We look for the biaxial strain in the (001) plane that brings the band gap of Zr3HfO8 (I-42m) to 4.029 eV, allowing a tolerance of 0.020 eV. The calculations use PBE in Quantum ESPRESSO. Calculations are available only at 0, +0.75, +1.5 and +2.25 %, so the answer has to be one of these settings.

The first run, at 0 %, gives 4.173 eV.

Starting from the end of the range gave a value that was too high. That leaves settings on one side only. With +1.5 % the result is 3.884 eV.

A straight line through the last two runs reaches the target at about +0.75 %. The nearest available setting is +0.75 %, which gives 4.027 eV.

That is close enough to 4.029 eV, and the search stops after three runs.